The aim is to find a crystal among 10 crystals that contain nitrogen whose net spin moment per atom is 0.264 μB, accurate to 0.060 μB. Candidates are run one at a time with SCAN in VASP 6.6.1.

The volume per atom of each candidate is already known from earlier calculations and is listed below.

| candidate | structure | volume per atom (Å³) |
|---|---|---|
| EuSiN2 | P3m1 | 13.47 |
| TmN | rock salt | 13.78 |
| EuSnN2 | P3m1 | 17.81 |
| AlFeAsN | P3m1 | 16.05 |
| EuGeN2 | P3m1 | 15.59 |
| HfTiCrN3 | I4mm | 10.09 |
| ZrHfCrN3 | I4mm | 11.06 |
| Ti3VN4 | Pm-3m | 9.44 |
| ZrVN2 | P4/mmm | 10.96 |
| NbCrCN | R3m | 10.04 |

The choice is guided by earlier results for crystals that contain nitrogen, in which candidates with a larger volume per atom mostly have a larger net spin moment per atom.

1. The first candidate is EuSnN2, and its net spin moment per atom comes out as 1.660 μB.
2. The result is too high. Choosing a smaller volume per atom, we take ZrVN2, whose volume per atom is 10.96 Å³, and get 0.554 μB.
3. Too high, then, so we look for a smaller volume per atom and pick Ti3VN4 (9.44 Å³). The result is 0.237 μB.

This is the crystal in question, found after three runs.